This part of the work searches over strain along [0001] under uniaxial stress for HfTaAlC (P-3m1) until its mean nearest-neighbour distance matches 2.3924 Å to within 0.0010 Å, using PBE calculations in VASP 6.6.1. The available settings are -2.4, -1.2, 0, +1.2 and +2.4 %, and nothing in between can be run.

At 0 %, the starting point, the result is 2.3873 Å. So far the result is too low. Since stretching a crystal usually moves its atoms apart, we moved to +2.4 % next, and that gave 2.3975 Å. Following a straight line through the last two runs, the target should be near +1.2 %. At +1.2 %, the nearest setting available, we get 2.3924 Å. This meets the target of 2.3924 Å within the tolerance, and the search is finished.

Here are all the runs so far, in the order they were made.

```
strain (%)  mean nearest-neighbour distance (Å)
0                                        2.3873
2.4                                      2.3975
1.2                                      2.3924
```